For BP (zinc blende), we seek the share of B replaced by Ga at which the transverse speed of sound comes to 3.583 km/s within 0.200 km/s, using PBEsol calculations in VASP 6.6.1. Calculations are available only at 0, 25, 50, 75 and 100 %, so the answer must be chosen from these settings.

At 25 %, the starting point, the result is 5.687 km/s. With the value above the target and no slope available from one run, a second run is made at 50 %, giving 4.686 km/s. A straight line through the last two runs reaches the target near 78 %. The nearest available setting, 75 %, gives 4.003 km/s. The last two points, joined by a straight line, meet the target at roughly 90 %. The closest available setting is 100 %, with a result of 3.586 km/s. With this result inside the tolerance, the search stops.